Calculations with WC in SIESTA, done for one candidate at a time, are used to find which of 15 crystals that contain indium has a volume per atom of 25.9 Å³, within 0.7 Å³. Already available for all candidates is the mean atomic mass, listed here.

```
candidate    structure  mean atomic mass (u)
In2NiAuPd2        P3m1                 116.4
Lu2Ga3In3         Pmm2                 112.9
InSe         rock salt                  96.9
ScInO3            R-3c                  41.6
In2Cu9Sn         P-3m1                  76.7
GaInTe3           C2/m                 113.5
Ga3InAs2N2          Pm                  62.7
LiHf2InO6           R3                  57.5
GaInP2           P-4m2                  61.6
GaInSbAs          Pmm2                  95.3
InAg3       Cu3Au type                 109.6
In4AgAu         P4/mmm                 127.4
InCuAg2           P3m1                  98.5
InAuSn2          P-3m1                 137.3
ScZnInO4           R3m                  41.3
```

Guiding the choice is a trend seen in earlier results for crystals that contain indium: a higher mean atomic mass mostly goes with a larger volume per atom.

A first calculation, for In2Cu9Sn, yields a volume per atom of 13.8 Å³.

The next candidate, InAuSn2, has a higher mean atomic mass (137.3 u), as the last result was too low. It gives 26.0 Å³.

With this crystal found, the search is complete after two runs.